Calculations with r2SCAN in the unnamed code were run on 14 crystals that contain indium, one at a time, to find one whose Young's modulus reached 172.7 GPa within 9.0 GPa.

The table below records the volume per atom of the candidates, taken from earlier calculations.

| candidate | structure | volume per atom (Å³) |
|---|---|---|
| GaInP2 | R3m | 22.99 |
| Al3In3SbAs4P | Cm | 26.08 |
| In2AsP | R-3m | 21.83 |
| YSc2In2N5 | Imm2 | 12.57 |
| AlGaInP3 | Cm | 22.03 |
| GaInAsP | I2_12_12_1 | 24.10 |
| Ga2InN3 | P-3m1 | 10.44 |
| In2AsN | P-4m2 | 21.15 |
| InAs | rock salt | 22.93 |
| CaInAsSe | R3m | 31.87 |
| GaIn5N6 | P31m | 14.80 |
| In2AsP | P3m1 | 27.09 |
| In4CoPd | P4/mmm | 20.54 |
| In3As2P | Imm2 | 27.54 |

Previous results for crystals that contain indium had shown that the Young's modulus was mostly lower where the volume per atom was larger. This was used to pick candidates.

First candidate: In2AsP (P3m1). Its Young's modulus came out as 81.0 GPa.

Result too low. Moved to a smaller volume per atom with In4CoPd (20.54 Å³): 91.0 GPa.

To bring the value up toward the target, a smaller volume per atom was tried: GaIn5N6, at 14.80 Å³, which gave 166.5 GPa.

The value fell within the tolerance, so the search ended with this crystal.